## Pressure as a control parameter for the volume per atom of TaGaAs2Br2 (Pm)

At which pressure does TaGaAs2Br2 (Pm) reach a volume per atom of 22.285 Å³, within 0.050 Å³? We determine this by PBE+D3(BJ) calculations with GPAW 26.7.0. Each run must use one of the settings 0, 0.5, 1 and 1.5 GPa. Other settings are not available.

At 0 GPa, the first calculation gives 22.928 Å³. Known from physics: pressure lowers the volume per atom. With the current value too high, the search moves to 1 GPa and obtains 22.288 Å³. The target is reached within the tolerance after two runs, and the search is complete.